Calculations with PBEsol in VASP are used to find a suitable thickness of a film with (11-20) faces for ZrHfCO (R3m). The target is a work function of 3.371 eV. The tolerance is 0.006 eV. Only the settings 4.9, 6.5, 8.1 and 9.7 Å are available for runs.

Run one uses 8.1 Å. It yields 3.351 eV. Since the value is too low, the setting has to change. Which way to change it is unknown after one run. The run at 9.7 Å gives 3.183 eV. The change moved the value away from the target. The next run therefore goes the other way, to 6.5 Å. It gives 3.367 eV. The target of 3.371 eV is reached within the tolerance. The search stops after three runs.